With HISS in the unnamed plane-wave code, 8 crystals that contain hafnium are calculated one at a time until a maximum zone-centre phonon frequency without LO shift within 7.0 cm⁻¹ of 256.5 cm⁻¹ is found. The candidates with their known mean atomic mass are as follows.

```
candidate  structure  mean atomic mass (u)
HfMnIrGe       F-43m                   125
BaSrHf2O6       Imm2                    68
HfTa2SiC4       P3m1                    77
HfZn2SiO6         R3                    43
Hf3C2N        I4/mmm                    96
HfTi2C3         Immm                    52
HfCdN2          P3m1                    80
Hf2SiGeO8      I-4m2                    49
```

Within crystals that contain hafnium, the mean atomic mass and the maximum zone-centre phonon frequency without LO shift have so far tended to move in opposite directions, those with a higher mean atomic mass mostly having a lower maximum zone-centre phonon frequency without LO shift. This informs the selection.

The first candidate is HfTi2C3, and its maximum zone-centre phonon frequency without LO shift comes out at 719.3 cm⁻¹.

Too high. Moving to a higher mean atomic mass, the search takes Hf3C2N, whose mean atomic mass is 96 u, and obtains 665.9 cm⁻¹.

The result exceeds the target. The next candidate therefore has a higher mean atomic mass: HfMnIrGe (125 u), which gives 258.0 cm⁻¹.

This is the crystal that was sought, and the search ends.